Which of 9 crystals of space group R3 has a maximum zone-centre phonon frequency without LO shift of 594 cm⁻¹, within 10 cm⁻¹? We calculate the maximum zone-centre phonon frequency without LO shift with MACE-MPA-0 in MACE, one candidate at a time.

The mean nearest-neighbour distance of each candidate is known from earlier calculations and is listed below.

| candidate | mean nearest-neighbour distance (Å) |
|---|---|
| TiAlBi2O6 | 2.03 |
| LiCuIr2O6 | 1.92 |
| Al2GeSnO6 | 1.96 |
| YAl3O6 | 1.92 |
| Sc3AlO6 | 1.99 |
| Co3MoGe4 | 2.39 |
| GaInBi2O6 | 2.12 |
| ZnCdSiGeO6 | 1.88 |
| Ni4P3S5 | 2.19 |

In earlier results for crystals of space group R3, the mean nearest-neighbour distance and the maximum zone-centre phonon frequency without LO shift mostly move in opposite directions, so a larger mean nearest-neighbour distance points to a lower maximum zone-centre phonon frequency without LO shift. This guides the choice. For Ni4P3S5, the first candidate, the calculated maximum zone-centre phonon frequency without LO shift is 383 cm⁻¹. Too low. The next choice is Al2GeSnO6, with a smaller mean nearest-neighbour distance of 1.96 Å, and it yields 708 cm⁻¹. Drawing a straight line through the previous two points, the target should be near a mean nearest-neighbour distance of 2.04 Å. The nearest remaining candidate is TiAlBi2O6, at 2.03 Å, which gives 594 cm⁻¹. Since this is close enough to 594 cm⁻¹, we have found the crystal and stop here after three runs.